Controlling the mean nearest-neighbour distance of ZrTiSe4 (P2/m) with the biaxial strain in the (100) plane

The question is at which biaxial strain in the (100) plane the mean nearest-neighbour distance of ZrTiSe4 (P2/m) reaches 2.5689 Å, within 0.0020 Å. I answered it with LDA calculations in CP2K. The set of possible settings is fixed: -3, -1.5, 0, +1.5 and +3 %.

I started at 0 %, which gives 2.5583 Å.
So far the value is too low. The next setting follows from the fact that stretching a crystal usually moves its atoms apart, which points to +3 %. Its result is 2.5774 Å.
Drawing a straight line through the last two results gives roughly +1.7 %. The next run is at +1.5 %, the nearest available setting, and gives 2.5678 Å.
With this result inside the tolerance, the search is complete after three runs.